Which of the crystals that contain gallium has the target effective electron mass?

Among 10 crystals that contain gallium, we want one whose effective electron mass comes to 0.584 mₑ, within 0.020 mₑ. Calculations run one candidate at a time with LDA in Quantum ESPRESSO. Before these calculations, all structures were relaxed with PBEsol.

From earlier calculations, the band gap is already known for every candidate:

| candidate | structure | band gap (eV) |
|---|---|---|
| Ga3AsP2O12 | C2 | 3.697 |
| YGaN2 | P-4m2 | 0.389 |
| AlGaCu2Se4 | I-4 | 0.408 |
| Sc2AlGaO6 | R3 | 4.314 |
| ScGaN2 | R-3m | 1.336 |
| Li3AlGa2O6 | C2/m | 4.485 |
| GaP | zinc blende | 1.433 |
| LaGaO3 | R-3c | 3.647 |
| Ga4In3P7 | R3m | 0.606 |
| YAlGaN3 | P3m1 | 1.742 |

Earlier results for crystals that contain gallium show that those with a larger band gap mostly have a larger effective electron mass, which helps choose where to look next.

1. First up is AlGaCu2Se4, with an effective electron mass of 0.061 mₑ.
2. Too low a value calls for a larger band gap. The candidate YAlGaN3, with 1.742 eV, is calculated next and gives 0.202 mₑ.
3. Below the target. LaGaO3 has a larger band gap, 3.647 eV, and gives 0.503 mₑ.
4. Drawing a straight line through the last two points, the target should sit at a band gap near 4.160 eV. The closest remaining candidate is Sc2AlGaO6 at 4.314 eV, which gives 2.367 mₑ.
5. Following a straight line through the two latest results, we aim for a band gap of about 3.676 eV. That points to Ga3AsP2O12 (3.697 eV), which gives 0.580 mₑ.

That matches the target of 0.584 mₑ, and the search ends after five runs.